## Screening crystals of space group Fmmm by mean nearest-neighbour distance

Using vdW-DF-cx in SIESTA, candidates among 9 crystals of space group Fmmm are calculated one by one until one has a mean nearest-neighbour distance within 0.010 Å of 2.461 Å. Known in advance is the mean atomic mass of every candidate:

| candidate | mean atomic mass (u) |
|---|---|
| Co7Rh | 64 |
| In2TeSe | 109 |
| Co7Ir | 76 |
| ReMo2 | 126 |
| WMo2 | 125 |
| CoMo2 | 84 |
| Rb2Ni3S4 | 53 |
| Co7Pd | 65 |
| NbMo2 | 95 |

Among crystals of space group Fmmm, a higher mean atomic mass has mostly gone with a larger mean nearest-neighbour distance in earlier results, so the search uses this as a guide. The first candidate is NbMo2, with a mean nearest-neighbour distance of 2.713 Å. The result lies above the target, so Rb2Ni3S4, whose mean atomic mass is lower at 53 u, is tried. It gives 2.458 Å. This is the crystal that was looked for, so the search ends here.